Which of 10 crystals that contain iron has a density of 6.3 g/cm³, within 0.3 g/cm³? The density is calculated with PBE in VASP 6.6.1 for one candidate at a time. The following table gives the known mean atomic mass of every candidate.

```
candidate    structure  mean atomic mass (u)
HfFeGe           P-62m                 102.3
Fe5SnB2         I4/mcm                  52.4
Fe2Co2Ni7Pt       Pmm2                  69.6
MnFePt            Fmm2                 102.0
FeRuSb2O6           R3                  49.6
FeRu2Si        Heusler                  71.5
FePb2H6          Fm-3m                  52.9
FeAgO2            Cmcm                  48.9
AlGaFe4Co6      I4/mmm                  56.1
Fe5Pt2Os          Cmmm                 107.5
```

Previous results for crystals that contain iron show mean atomic mass and density rising mostly together, those with a higher mean atomic mass having a higher density. This guides the selection. The search starts with Fe5Pt2Os, which gives 13.7 g/cm³. The value exceeds the target, so the search moves to a lower mean atomic mass, taking FeAgO2 (48.9 u). Its result is 6.4 g/cm³. This crystal meets the target, and the search ends after two runs.